**Target minimum direct gap for AlInO3 (R3c): search over biaxial strain in the (11-20) plane**

The aim is to find the biaxial strain in the (11-20) plane at which AlInO3 (R3c) has a minimum direct gap of 2.16 eV, to within 0.02 eV. Calculations use PBE+D3 in VASP 6.6.1. The setting can take the values 0, +1.5, +3 and +4.5 %, and runs at intermediate settings are not possible.

Starting from 0 %, the calculation returns 2.36 eV.

Run one was made at the edge of the available settings. Its value was too high, which leaves settings on one side only. Setting +3 % comes next and gives 2.15 eV.

The target is reached at +3 %, where the value is 2.15 eV.